The biaxial strain in the (0001) plane is adjusted until the elastic constant C11 of ScAlN2 (P3m1) lies within 2.0 GPa of 294.6 GPa. Each run uses PBEsol as implemented in Quantum ESPRESSO 7.5. Only the settings -4.5, -3, -1.5 and 0 % are accessible in the calculations.

The search begins at -1.5 %, which gives 281.6 GPa. The value falls short of the target. A second setting, -3 %, is tried to see how the result responds. It gives 295.5 GPa. With this result, the target of 294.6 GPa is met within the tolerance. The search is complete. The setting for exactly 294.6 GPa, interpolated between the runs, is about -2.90 %.